Finding the strain along [001] under uniaxial stress at which Mg3MnO4 (C2/m) has a desired volume per atom

The aim was to find the strain along [001] under uniaxial stress at which Mg3MnO4 (C2/m) attained a volume per atom of 9.941 Å³ within 0.007 Å³. Calculations were performed with rigid-ion Morse in LAMMPS. Only the settings -1.5, -0.75, 0, +0.75 and +1.5 % were available for the calculations.

The search began at 0 %, which gave 9.870 Å³. Because stretching a crystal usually gives it more volume and the last result was too low, the search proceeded to +1.5 %. This run gave 9.945 Å³. The result was accordingly accepted as matching the target of 9.941 Å³, and the search was stopped.